Using VASP with r2SCAN, runs at several settings were made to find the biaxial strain in the (10-10) plane at which the density of ZrNb5N6 (R32) is 7.920 g/cm³, within 0.030 g/cm³. Only the settings 0, +1.5, +3 and +4.5 % were available for the runs.

Starting at 0 %, the calculation returns 8.149 g/cm³. Physics gives a clear hint here: stretching a crystal usually lowers its density. With the value too high, the next setting to try was +1.5 %, and it produced 7.982 g/cm³. Since the last change moved the value the right way but not far enough, I went further to +3 %, where the result is 7.817 g/cm³. Neither +1.5 % nor +3 % meets the tolerance, although the target of 7.920 g/cm³ lies between their results and the two settings are neighbours. The closest result is 7.982 g/cm³, from +1.5 %. Drawing a straight line between both results gives about +2.1 % for the target.